Minimum direct gap of films with (110) faces: locating a target value

Problem: which of 10 films with (110) faces has a minimum direct gap of 1.105 eV, within 0.200 eV? The minimum direct gap is calculated with PBEsol in the unnamed code, one candidate at a time.

The following table lists the mean nearest-neighbour distance of each candidate, known from earlier calculations.

```
candidate      crystal structure    film  mean nearest-neighbour distance (Å)
In2GeTe(110)               I-42d   4.5 Å                                 2.68
MgF2(110)                 rutile  16.4 Å                                 1.97
BaSe(110)              rock salt   6.9 Å                                 3.21
GeO2(110)                 rutile  15.6 Å                                 1.86
CdSiP2(110)                I-42d   6.0 Å                                 2.28
Ba2YNbO6(110)              Fm-3m   8.9 Å                                 2.14
SiO2(110)                 rutile  11.9 Å                                 1.73
LiF(110)               rock salt   9.9 Å                                 1.94
ZnBeTe2(110)               I-42d  10.3 Å                                 2.45
ScTaO4(110)                 P2/c  11.0 Å                                 1.91
```

For films with (110) faces, earlier results indicate that the minimum direct gap is mostly smaller where the mean nearest-neighbour distance is larger. The choice of candidates follows this trend. For GeO2(110), the first candidate, the calculated minimum direct gap is 1.453 eV. The value is above the target. The next candidate, LiF(110), has a larger mean nearest-neighbour distance of 1.94 Å and yields 6.219 eV. Against expectation, LiF(110) moved the result away from the target. The mean nearest-neighbour distance alone does not determine the outcome. The search goes on. Since the value exceeds the target, we move to a larger mean nearest-neighbour distance and take BaSe(110), whose mean nearest-neighbour distance is 3.21 Å. The result is 1.063 eV. With 1.063 eV, BaSe(110) fulfils the condition after three runs.